## Finding the strain along [100] under uniaxial stress that gives AlInAsP (Pmm2) a target band gap

Using PBE0@PBE in GPAW 26.7.0, we looked for the strain along [100] under uniaxial stress at which the band gap of AlInAsP (Pmm2) equals 2.235 eV to within 0.006 eV. The geometries were taken from an earlier relaxation with PBE. Runs are only possible at the following settings: -2, -1, 0, +1 and +2 %.

Starting from +1 %, the result is 2.260 eV. This is too high, and a single run does not tell us which way to go, so a second run is made at -1 %. It gives 2.205 eV. A straight line through the last two runs reaches the target at about +0.1 %. The nearest available setting is 0 %, and it gives 2.238 eV. The result is within the tolerance, which completes the search after three runs.